The aim is to find which of 11 sheets that contain iodine has an ionisation energy of 5.94 eV, within 0.06 eV. The ionisation energy is calculated for one candidate at a time with PBE+D3(BJ) in GPAW 26.7.0.

Earlier calculations give the following values of band gap for the candidates.

| candidate | form | band gap (eV) |
|---|---|---|
| AuI | 2 layers | 1.5 |
| AlCuI4 | 3 layers | 0.5 |
| NbI2O | single layer | 0.8 |
| PbI2 | turned 180°, I over a deeper I | 2.4 |
| YSbI6 | single layer | 2.8 |
| YBiI6 | single layer | 3.1 |
| InTeI | 2 layers | 1.8 |
| BiI3 | 3 layers | 2.4 |
| CaMg2I6 | 2 layers | 3.6 |
| BiSbS2I2 | single layer | 1.8 |
| CdPbI4 | 2 layers | 2.2 |

For sheets that contain iodine, earlier results show that a larger band gap mostly goes with a higher ionisation energy, and the choice of candidates followed this trend.

The first calculation, for BiI3, gives 6.35 eV.

Because this is too high, we move to a smaller band gap and calculate InTeI, whose band gap is 1.8 eV. This gives 5.99 eV.

This is within the tolerance, and the search ended after two runs with this crystal.